## Target substitution energy search across bismuth-doped crystals

This search covers 8 bismuth-doped crystals. The aim is a substitution energy of 0.48 eV, within 0.08 eV, calculated with SevenNet-l3i5 in SevenNet, one crystal after another.

For each candidate, the distance to the site's neighbours is already known from earlier calculations. The table collects these values.

<table>
<tr><th>candidate</th><th>crystal structure</th><th>defect</th><th>mean distance to neighbours (Å)</th></tr>
<tr><td>Ge</td><td>Pm-3m</td><td>Bi-doped, cell of 32 atoms</td><td>2.9140</td></tr>
<tr><td>ZnCu2SiSe4</td><td>I-4</td><td>Bi-doped, cell of 32 atoms</td><td>2.7493</td></tr>
<tr><td>BeCdTeSe</td><td>P3m1</td><td>Bi-doped, cell of 36 atoms</td><td>2.5264</td></tr>
<tr><td>Hf3TeS5</td><td>–</td><td>Bi-doped, sheet, cell of 36 atoms</td><td>3.1097</td></tr>
<tr><td>CdPbTe2</td><td>R-3m</td><td>Bi-doped, cell of 28 atoms</td><td>3.1935</td></tr>
<tr><td>Si4SnC5</td><td>P3m1</td><td>Bi-doped, cell of 40 atoms</td><td>2.2691</td></tr>
<tr><td>MgZnSn2O6</td><td>R3</td><td>Bi-doped, cell of 40 atoms</td><td>2.3025</td></tr>
<tr><td>HfTi4N4</td><td>I4/m</td><td>Bi-doped, cell of 36 atoms</td><td>2.4986</td></tr>
</table>

The choice follows a trend from earlier results: in bismuth-doped crystals, the distance to the site's neighbours and substitution energy mostly move in opposite directions, so a larger distance to the site's neighbours points to a lower substitution energy. We start with Bi-doped HfTi4N4 and get 6.46 eV. Above target, so a larger distance to the site's neighbours is next: Bi-doped Hf3TeS5 (3.1097 Å) gives 1.81 eV. The result lies above the target. Next is Bi-doped CdPbTe2, whose distance to the site's neighbours is larger (3.1935 Å), and it yields 0.42 eV. This is the crystal we want, and the search ends.